**Finding the biaxial strain in the (0001) plane that gives Si3Ge2C (P3m1) a target mean nearest-neighbour distance**

To find the biaxial strain in the (0001) plane at which Si3Ge2C (P3m1) has a mean nearest-neighbour distance of 2.1730 Å (within 0.0010 Å), I ran a series of PET-OMat-S calculations in UPET 0.3.1. Runs are possible at 0, +0.75, +1.5 and +2.25 % and at no other settings.

At +0.75 %, the calculation gives 2.1665 Å.
Because stretching a crystal usually moves its atoms apart, and the current value is too low, the appropriate next step is +1.5 %. The run there gives 2.1730 Å.
This meets the target within the tolerance. The search is complete after two runs.